The density of YAlInN3 (P3m1) should come to 6.46 g/cm³, within 0.02 g/cm³. I search over the biaxial strain in the (0001) plane, with MACE-MPA-0 in MACE 0.3.16. Runs are possible at -3, -2, -1 and 0 % only.

The first run, at 0 %, gives 6.24 g/cm³.

I need to correct a value that is too low. Given that stretching a crystal usually lowers its density, the setting to try is −1 %. It yields 6.33 g/cm³.

From a straight line through the last two runs: about −2.4 %. Next run at −2 %, the closest I can use. Result: 6.42 g/cm³.

Still short of the target. I move further, to −3 %: 6.52 g/cm³.

I found no setting within the tolerance. Between the neighbours −3 % and −2 % the result passes 6.46 g/cm³, at about −2.4 % if I draw a straight line. The nearer of the two is −2 %, with 6.42 g/cm³.